The question now is which of 10 crystals that contain aluminium has an effective electron mass of 0.220 mₑ, to within 0.006 mₑ. I calculate the effective electron mass with PBEsol+D3(BJ) in GPAW 26.7.0, one candidate at a time. The geometries used here come from an earlier relaxation with PBE, which is a different method. For each candidate the band gap is already available from earlier calculations. I list them here.

\begin{tabular}{lrr}
\hline
candidate & structure & band gap (eV) \\
\hline
AlGa2InSe6 & Cm & 0.40 \\
GaAl3As4 & Pm & 1.00 \\
Al2InN3 & Imm2 & 1.60 \\
AlIn2As2P & Cm & 0.40 \\
AlGa2InS6 & Cm & 0.90 \\
Al3SbAs2 & Cm & 0.58 \\
Al2SbAs & R3m & 0.32 \\
Al2GaIn2As4P & Cm & 0.47 \\
AlGa5N6 & Cm & 2.09 \\
AlInP2 & P-4m2 & 1.51 \\
\hline
\end{tabular}

Earlier results for crystals that contain aluminium show that those with a larger band gap mostly have a larger effective electron mass. I use this to guide my choice. Starting with Al2SbAs, I get 0.079 mₑ. Too low, then. I move to Al2InN3, whose band gap is larger at 1.60 eV, and get 0.219 mₑ. The result for Al2InN3 is 0.219 mₑ, which meets the target of 0.220 mₑ after two runs.